## Finding a set effective electron mass among crystals that contain indium

The question is which of 8 crystals that contain indium reaches an effective electron mass of 0.14 mₑ, within 0.01 mₑ. Each candidate is calculated in turn, with LDA in VASP. The crystal structures were relaxed beforehand with PBEsol, a different method.

Known values of minimum direct gap from earlier calculations are given in the table for each candidate.

| candidate | structure | minimum direct gap (eV) |
|---|---|---|
| YScIn2N4 | P2/m | 2.1 |
| LuAlIn2O6 | R3 | 2.7 |
| Ba3In2O6 | I4/mmm | 1.4 |
| Sc2Al3InN6 | P31m | 3.0 |
| AlGa4InP6 | R3 | 1.2 |
| Ga4InP5 | R3m | 1.0 |
| AlInCdTe4 | I-4 | 1.1 |
| YAlIn2O6 | R3 | 2.7 |

Guide for the search: in earlier results for crystals that contain indium, the effective electron mass is mostly larger where the minimum direct gap is larger. The first candidate, AlInCdTe4, gives 0.12 mₑ. Too low. So the next candidate has a larger minimum direct gap. This is AlGa4InP6, at 1.2 eV. Result: 0.14 mₑ. The result is within the tolerance. This crystal is the answer. The search took two runs.